The aim is to find which of 10 crystals of two elements has a bulk modulus of 76.5 GPa, to within 4.0 GPa. The bulk modulus is calculated for one candidate at a time with MACE-MPA-0+D3(BJ) in MACE.

For reference, the table below lists the mean nearest-neighbour distance of every candidate from previous calculations.

| candidate | mean nearest-neighbour distance (Å) |
|---|---|
| InSe (P-6m2) | 2.6603 |
| ZnO (P4_2/mnm) | 1.9569 |
| ZnS (wurtzite) | 2.3322 |
| HfSe2 (CdI2 type) | 2.6673 |
| SrO (rock salt) | 2.5765 |
| CsF (rock salt) | 3.0136 |
| As2S3 (C2/m) | 2.3878 |
| GaAs (wurtzite) | 2.4594 |
| InN (wurtzite) | 2.1717 |
| SeI2 (rutile) | 2.8197 |

Among crystals of two elements, a larger mean nearest-neighbour distance has mostly gone with a lower bulk modulus in earlier results. The search uses this to pick the next candidate. The first calculation, for SeI2, gives a bulk modulus of 12.7 GPa. Since this lies below the target, the next candidate is ZnS, with a smaller mean nearest-neighbour distance of 2.3322 Å. It gives 77.6 GPa. The search is complete after two runs, as this is the crystal sought.